We look for the crystal among 12 crystals of space group Cm that contain nitrogen whose mean nearest-neighbour distance is 1.911 Å, within 0.020 Å, and calculate the mean nearest-neighbour distance of one candidate at a time with PBE in VASP.

We already know the mean atomic mass of every candidate and list it below.

```
candidate   mean atomic mass (u)
Al4GaInN6                   31.4
Ta3SbN4O4                   65.4
Al2Ga2PN3                   33.3
B4SbN3                      25.9
ScAl3N4                     22.7
In2B2AsN3                   46.0
Al2B3P2N3                   19.0
Zr3Hf3CN5                   74.3
ScAl3Ga2N6                  29.1
Hf2Ti2CN3                   63.3
AlGa5P2N4                   41.1
Al3GaInBN6                  30.0
```

For crystals of space group Cm that contain nitrogen, earlier results link a higher mean atomic mass to a larger mean nearest-neighbour distance in most cases, and the search relies on this link.

The search starts with Hf2Ti2CN3, whose mean nearest-neighbour distance comes out at 2.191 Å. The value lies above the target, and Al2Ga2PN3, with a lower mean atomic mass of 33.3 u, comes next. The calculation yields 1.989 Å. A straight line through the last two results puts the target at a mean atomic mass of about 21.7 u. Of the candidates left, ScAl3N4 comes nearest with 22.7 u, and it gives 1.923 Å. This matches the target of 1.911 Å, and the search stops after three runs.